Here we want to know what strain along [111] under uniaxial stress brings the longitudinal speed of sound of InP (zinc blende) to 4.785 km/s, within a tolerance of 0.004 km/s. Each step is a calculation with PBEsol using Quantum ESPRESSO. Before you choose, check which settings are available. The calculations exist only for -2, -1, 0, +1 and +2 %.

As a first run, we take 0 %. This gives 4.797 km/s.
This value is above the target, and one point alone does not show the direction to move. A second run at +1 % gives 4.776 km/s.
No setting gives a result within the tolerance. The two neighbours 0 % and +1 % have results on either side of the target of 4.785 km/s, and +1 % is the closer of them with 4.776 km/s. A straight line between the two results would meet the target at about +0.6 %.